Picking one of the crystals that contain aluminium by its minimum direct gap

In this exercise we look among 9 crystals that contain aluminium for one with a minimum direct gap of 4.79 eV, within 0.20 eV. The minimum direct gap is calculated for one candidate at a time with WC in Quantum ESPRESSO. All calculations start from structures that were relaxed with PBEsol in a previous step.

To guide the choice, the table below lists the mean atomic mass of each candidate, which is already known.

| candidate | mean atomic mass (u) |
|---|---|
| LaAlO3 (cubic perovskite) | 42.8 |
| InAlSb2 (R3m) | 96.3 |
| Al4B2As5P (Cm) | 44.6 |
| NbAlO4 (P2_1) | 30.6 |
| Al3GaSb4 (I-42m) | 79.7 |
| Al4Ga2As5P (Cm) | 54.4 |
| Al3GaO6 (R-3) | 24.7 |
| AlGaIn2N4 (P3m1) | 47.8 |
| Al2O3 (C2/m) | 20.4 |

The choice of candidates is guided by earlier results for crystals that contain aluminium, in which a higher mean atomic mass mostly comes with a smaller minimum direct gap.

1. As a first candidate we take Al3GaSb4, which gives 0.93 eV.
2. Too low. A crystal with a lower mean atomic mass should bring us closer, so we try NbAlO4 with 30.6 u, which gives 2.71 eV.
3. Because the value is below the target, we look for a lower mean atomic mass and take Al2O3 (20.4 u). Its result is 4.82 eV.

This matches the target of 4.79 eV, so the search stops after three runs.